The density of Ta2NbN3 (Pmm2) is to reach 11.647 g/cm³ within 0.008 g/cm³. The strain along [010] under uniaxial stress needed is found by calculations with PET-OMat-S in UPET. Runs are possible only at 0, +1, +2 and +3 %.

First run at 0 % gives 11.809 g/cm³. As stretching a crystal usually lowers its density, a value that is too high points to +1 %. That run gives 11.757 g/cm³.

A straight line through the last two results points to about +3.1 %. The nearest setting, +3 %, gives 11.651 g/cm³. The search is complete after three runs, as this result lies within tolerance.